### Which of the crystals that contain tantalum has the wanted volume per atom

We search 11 crystals that contain tantalum for one with a volume per atom of 9.1 Å³, within 0.3 Å³. One candidate at a time is calculated with LDA in VASP.

We already know the mean atomic mass of each candidate. These values are listed here.

| candidate | mean atomic mass (u) |
|---|---|
| YScTa2O8 (C2) | 51.98 |
| TaNb2C3 (Immm) | 67.13 |
| TaInRu2 (Heusler) | 124.48 |
| TaW2 (Fmmm) | 182.88 |
| Ba4Sc2TaNbO12 (I4/mmm) | 55.25 |
| TiTa2N (P4/nmm) | 105.94 |
| TaGaCd2P4 (Pmm2) | 74.92 |
| TaVCN (P4/mmm) | 64.48 |
| Li2TaVN4 (C2/m) | 37.73 |
| TaVSb2O10 (Cm) | 45.39 |
| TaV2N3 (P-6m2) | 54.14 |

For crystals that contain tantalum, earlier results give a useful rule: when the mean atomic mass is higher, the volume per atom is mostly larger too. The choice below follows this rule.

First, Ba4Sc2TaNbO12 is calculated. The result is a volume per atom of 13.6 Å³. Too high. Following the rule of thumb, we pick TaVSb2O10, with a lower mean atomic mass of 45.39 u. The result is 13.0 Å³. The result is above the target. The next choice is a crystal with a lower mean atomic mass: Li2TaVN4, at 37.73 u. It gives 9.2 Å³. This matches the target of 9.1 Å³ within the tolerance, so this crystal is the one we are looking for.